The question is at which biaxial strain in the (001) plane the mean nearest-neighbour distance of AlGaO3 (Cm) reaches 1.8301 Å, within 0.0005 Å. I answered it with PBEsol calculations in the unnamed code. For this I'm restricted to runs at -0.75, 0, +0.75 and +1.5 %.

My first run was at 0 %, which gives 1.8264 Å. The result so far is too low, and stretching a crystal usually moves its atoms apart. That points to +0.75 %, and the run there gave 1.8298 Å. That is within the tolerance, so I stopped there.